## The bulk modulus of crystals of space group P31m and the search for a target value

Sought: a crystal among 10 crystals of space group P31m with a bulk modulus of 96.1 GPa, to within 4.0 GPa. Calculations use r2SCAN in the unnamed plane-wave code, one candidate after another.

The following values of mean nearest-neighbour distance for the candidates come from earlier calculations.

| candidate | mean nearest-neighbour distance (Å) |
|---|---|
| Si9GeSn2 | 2.403 |
| AlGa3In2Sb6 | 2.686 |
| Ga6P5N | 2.189 |
| Si6GeSn5 | 2.470 |
| Si2GeSn | 2.434 |
| Si9Ge2Sn | 2.389 |
| Al3In3SbAs3P2 | 2.498 |
| In5BN6 | 1.912 |
| Ga6PN5 | 1.984 |
| ScAl2In3N6 | 1.984 |

Earlier results for crystals of space group P31m show that those with a larger mean nearest-neighbour distance mostly have a lower bulk modulus, and this guides the choice. The first candidate is Si6GeSn5, and its bulk modulus comes out as 66.0 GPa. The value falls short, so the next candidate has a smaller mean nearest-neighbour distance: Si9Ge2Sn (2.389 Å), giving 86.2 GPa. That is too low, so a crystal with a smaller mean nearest-neighbour distance comes next: Ga6P5N, with 2.189 Å. It gives 98.3 GPa. It is therefore the crystal that was sought, and no further candidates need checking.